I am searching 13 crystals that contain oxygen for a band gap of 3.49 eV, within 0.10 eV, calculating one candidate at a time with revPBE in the unnamed code.

The mean atomic mass is already known for every candidate and is listed below.

| candidate | mean atomic mass (u) |
|---|---|
| ZnO (wurtzite) | 40.7 |
| Ga2O3 (corundum) | 37.5 |
| MgAl2O4 (spinel) | 20.3 |
| CeO2 (fluorite) | 57.4 |
| MgO2H2 (P-3m1) | 11.7 |
| SiO2 (P4_12_12) | 20.0 |
| PbZrO3 (cubic perovskite) | 69.3 |
| MgO (rock salt) | 20.2 |
| BaZrO3 (cubic perovskite) | 55.3 |
| LaAlO3 (cubic perovskite) | 42.8 |
| Li2O (antifluorite) | 10.0 |
| CdAl2O4 (spinel) | 32.9 |
| K2O (antifluorite) | 31.4 |

From what I have seen before for crystals that contain oxygen, the band gap tends to fall as the mean atomic mass rises. I pick candidates on that basis.

For PbZrO3, the first candidate, the result is 2.35 eV.

To bring the value up I chose BaZrO3, whose mean atomic mass of 55.3 u is lower. Its result is 3.17 eV.

The last two results point, along a straight line, to a mean atomic mass near 49.8 u. I ran LaAlO3, whose mean atomic mass is 42.8 u, and got 3.51 eV.

This is within tolerance, so the search ends here after three runs.